# Adjustment of the Fermi velocity of CrWN2 (P-6m2) by biaxial strain in the (0001) plane

The aim is to determine the biaxial strain in the (0001) plane for which CrWN2 (P-6m2) attains a Fermi velocity of 3.503 ×10⁵ m/s, within a tolerance of 0.008 ×10⁵ m/s. The calculations are carried out in VASP 6.6.1 with LDA. The crystal structures had been relaxed with PBEsol before these calculations were performed. Calculations are available only at the following settings: -1.5, -1, -0.5 and 0 %.

Starting at 0 %, the value obtained is 3.447 ×10⁵ m/s.

At the extreme setting used first, the value was too low. This leaves only the settings on one side to be tried. The run at -1 % gives 3.550 ×10⁵ m/s.

Linear estimation from the two latest results suggests a setting of about -0.54 %. The nearest one available, -0.5 %, returns 3.499 ×10⁵ m/s.

With this result inside the tolerance, the search is complete after three runs.